**Searching among single layers for a chosen electron affinity**

We want a crystal with an electron affinity of 4.588 eV, to within 0.060 eV, from a list of 12 single layers. The calculations, with MS2 in GPAW, go one candidate at a time. Before these calculations, each structure was relaxed with another method, PBEsol.

The table below gives the band gap for each candidate, taken from earlier calculations.

| candidate | band gap (eV) |
|---|---|
| SnSe | 0.8 |
| CdSe | 0.6 |
| CrSnTe3 | 0.3 |
| PbO | 2.8 |
| MoS2 | 1.8 |
| ZrSeS | 0.9 |
| MoSe2 | 1.6 |
| CrGeTe3 | 0.3 |
| Bi2Se3 | 1.3 |
| MoTe2 | 1.2 |
| CrSiTe3 | 0.6 |
| PbSe | 1.3 |

The choice of candidates is guided by what earlier results show for single layers: a larger band gap usually comes with a smaller electron affinity.

Starting with SnSe, we find an electron affinity of 3.380 eV.

Too low, so we move to a smaller band gap. The choice is CrSnTe3, whose band gap is 0.3 eV, and its result is 4.659 eV.

This is too high, so the next candidate should have a larger band gap: CdSe, with 0.6 eV. It gives 4.549 eV.

The target of 4.588 eV has now been reached closely enough, and this crystal ends the search after three runs.